Pressure required for a target elastic constant C33 in La2O3 (P-3m1)

For La2O3 (P-3m1), the pressure that gives an elastic constant C33 of 143.7 GPa within 1.0 GPa is determined with PBEsol, using Quantum ESPRESSO 7.5. No settings other than 0, 2, 4, 6 and 8 GPa can be used for runs.

The initial calculation is performed at 0 GPa and yields 133.8 GPa. 2 GPa was chosen next and gave 138.5 GPa. It was selected because the first run, made at an extreme setting, gave a value that was too low, which leaves only the settings on one side. A straight line through the last two runs reaches the target at about 4.2 GPa. The nearest available setting, 4 GPa, gives 143.1 GPa. The tolerance is met, and the search is concluded after three runs.